**Finding the biaxial strain in the (0001) plane that gives GaAlAs2 (R3m) a chosen density**

The aim here is to find the biaxial strain in the (0001) plane that gives GaAlAs2 (R3m) a density of 4.66 g/cm³, within 0.01 g/cm³. All runs use PBEsol, in VASP. Values can be obtained at -2.4, -1.6, -0.8 and 0 %, but not in between.

The first setting is 0 %. It gives 4.49 g/cm³.

The result so far is too low. Since stretching a crystal usually lowers its density, the next setting is −1.6 %. It gives 4.60 g/cm³.

A straight line through the last two points crosses the target at about −2.47 %. The run at −2.4 %, the nearest setting, gives 4.65 g/cm³.

This lies close enough to the target of 4.66 g/cm³. The search stops after three runs.